This search looks for the biaxial strain in the (100) plane at which the in-plane stress of TiSi2O6 (C2) comes to −0.627 GPa, to within 0.080 GPa. MACE-MPA-0 calculations, run in MACE 0.3.16. The available settings are -1, -0.5, +0.5 and +1 %, and no others can be run.

Run 1: +0.5 %, result 0.358 GPa.
Current result: too high. Because more stretching needs more tensile stress, −1 % is the setting to try next. The run gives −0.780 GPa.
Target bracketed by −1 % and +0.5 %. At −0.5 %, in between, the result is −0.382 GPa.
Result of the search: no setting fits. The neighbours −1 % and −0.5 % bracket −0.627 GPa, but both lie outside the tolerance. Closest is −1 % with −0.780 GPa. A straight line through both results crosses −0.627 GPa at roughly −0.81 %.